## Finding a crystal among crystals of space group P4/mmm that contain oxygen that has the wanted minimum direct gap

We looked for a crystal with a minimum direct gap of 1.40 eV, give or take 0.10 eV, among 12 crystals of space group P4/mmm that contain oxygen. Candidates were calculated one by one with PBE in the unnamed plane-wave code.

The formation energy of every candidate is already known from earlier calculations:

| candidate | formation energy (eV/atom) |
|---|---|
| Sr2HfSnO6 | -2.730 |
| ZrHfGe2O6 | -2.061 |
| BaSc2HfO6 | -2.847 |
| BaSrHf2O6 | -3.307 |
| Li2ZnSeO | -1.304 |
| Na2Hf2O5 | -2.719 |
| Hf3SnO8 | -2.855 |
| NaCa2V3O10 | -2.469 |
| Ba2SrTi3O9 | -3.107 |
| CaHfAl2O6 | -2.868 |
| Ba2NaLaTi4O12 | -3.046 |
| KLaHf2O6 | -3.222 |

The choice is guided by earlier results for crystals of space group P4/mmm that contain oxygen, where the minimum direct gap is mostly smaller when the formation energy is higher.

The search begins with Sr2HfSnO6, at 2.75 eV. Since that is too high, we pick ZrHfGe2O6, whose formation energy is higher at -2.061 eV/atom. Its result is 1.42 eV. This crystal is the one we were after, and the search ends.